Search among crystals that contain palladium for a given volume per atom

The question is which of 12 crystals that contain palladium has a volume per atom of 15.229 Å³, within 0.300 Å³. The volume per atom is calculated for one candidate at a time with r2SCAN+D3(BJ)-ATM in the unnamed plane-wave code.

Already known for each candidate is the mean atomic mass, as listed here:

```
candidate           mean atomic mass (u)
Nb2PdSe2S4 (C2/m)                   64.3
K2PdC2 (P-3m1)                      41.7
PdPt (P4/mmm)                      150.8
Pd4Mo (R-3m)                       104.3
BaPdS2O (Cmcm)                      64.8
V2Pd3S8 (P-3m1)                     52.1
CaPdS2O (Cmcm)                      45.3
PdPt2 (I4/mmm)                     165.5
SrPdS2O (Cmcm)                      54.8
Cu3Au4PdSn4 (C2/m)                 130.0
AlPd7 (Fm-3m)                       96.5
PdGe (Pnma)                         89.5
```

The choice was guided by a trend seen in earlier results for crystals that contain palladium: a higher mean atomic mass mostly comes with a smaller volume per atom.

Starting with BaPdS2O, a value of 20.016 Å³ is found.

To bring the result down, Cu3Au4PdSn4 was tried, having a higher mean atomic mass of 130.0 u. It gives 18.082 Å³.

This is too high, so a crystal with a higher mean atomic mass is taken next: PdPt2, with a mean atomic mass of 165.5 u. It gives 15.036 Å³.

The result lies within tolerance, so this is the crystal being searched for.